The aim is to find, among 13 crystals that contain carbon, one with a formation energy of 0.505 eV/atom within 0.060 eV/atom. Candidates are calculated one after the other with PBEsol in SIESTA. Earlier calculations give the volume per atom for every candidate, as shown in the following table.

| candidate | structure | volume per atom (Å³) |
|---|---|---|
| HfTa2C3 | Cmmm | 11.34 |
| TiSiC2 | P-4m2 | 11.79 |
| NbWC2 | R-3m | 10.69 |
| NbVCN | P3m1 | 9.74 |
| La2H2C | I-4m2 | 25.10 |
| Ga2CO | P-6m2 | 11.78 |
| Ta2GaC | P6_3/mmc | 14.04 |
| ScGa3C | Pm-3m | 16.28 |
| Zr4HfC2N3 | R-3m | 12.17 |
| Na6CS | Pmmm | 26.48 |
| VGeSnC | P3m1 | 18.06 |
| Si5GeSnC3 | Cm | 14.85 |
| Hf6AlC7 | R-3m | 11.97 |

For crystals that contain carbon, earlier results indicate that the formation energy is mostly higher where the volume per atom is larger. The choice of candidates follows this. For the first candidate, TiSiC2, the formation energy comes out as -0.040 eV/atom. Being below the target, this calls for a larger volume per atom. Si5GeSnC3, at 14.85 Å³, gives 0.251 eV/atom. Joining the last two results by a straight line gives about 17.52 Å³ as the volume per atom for the target. VGeSnC, with 18.06 Å³, is nearest among those left and gives 0.726 eV/atom. From a straight line through the two latest results, the target corresponds to a volume per atom of roughly 16.57 Å³. Among the remaining crystals, ScGa3C (16.28 Å³) is closest. Its result is 0.512 eV/atom. With a result inside the tolerance, this is the crystal sought, found after four runs.